# Which of the crystals that contain palladium meets a target Debye temperature?

Which of 11 crystals that contain palladium has a Debye temperature of 304.1 K, within 6.0 K? To answer this, the Debye temperature is calculated candidate by candidate at the PET-OMat-S level using UPET.

Each candidate is listed below together with its mean atomic mass, which is known beforehand.

```
candidate            mean atomic mass (u)
FePd (WC type)                      81.13
Fe2Pd3Pt3 (P4mm)                   127.02
CoNi2PdSi8 (Cm)                     42.28
NiPdRuSi6 (Imm2)                    48.30
PdPtSiGe (Pm)                      100.55
Ti2PdPtGe4 (Pm)                     85.97
PdPt (P4/mmm)                      150.75
MnFeNi4Pd2 (P4/mmm)                 69.80
Cu4AuPd3 (Pmm2)                     96.30
Li2PdH4 (I4/mmm)                    17.76
Mn4Co3Pd (P4/mmm)                   62.87
```

Earlier results for crystals that contain palladium indicate that those with a higher mean atomic mass mostly have a lower Debye temperature, and this trend guides the choice of candidates. The initial calculation, for Mn4Co3Pd, returns a Debye temperature of 432.2 K. The result is above the target, so Fe2Pd3Pt3, with a higher mean atomic mass of 127.02 u, is calculated next and gives 308.3 K. This crystal therefore meets the criterion of 304.1 K, and the search concludes after two runs.